The goal is to find the pressure at which the lattice parameter c for ZrHfO4 (P-4m2) comes to 5.17 Å, within 0.01 Å. I ran vdW-DF3-opt2 calculations in Quantum ESPRESSO at several settings. Runs are limited to 0, 2.5, 5 and 10 GPa, and no other settings are available.

I started at 0 GPa and got 5.21 Å. The current value is too high, and pressure usually shortens the lattice parameters. That makes 2.5 GPa the sensible next step. It gave 5.17 Å. So the answer is 2.5 GPa, where the value comes out at 5.17 Å (5.17 Å wanted), after two runs.